We sought the biaxial strain in the (0001) plane at which the volume per atom of WMoTe2S2 (P-6m2) reaches 21.555 Å³, within 0.050 Å³, using r2SCAN+rVV10 calculations in the unnamed plane-wave code. The calculations are limited to -1.6, -0.8, 0, +0.8 and +1.6 %.

At -0.8 %, the first calculation gave 21.266 Å³.
So far the result is too low. It is known that stretching a crystal usually gives it more volume. The search therefore moves to +0.8 %. There the value is 21.790 Å³.
A linear estimate from the last two runs places the target near +0.08 %. We used the nearest available setting, 0 %, and obtained 21.528 Å³.
This meets the tolerance. In total, the search required three runs.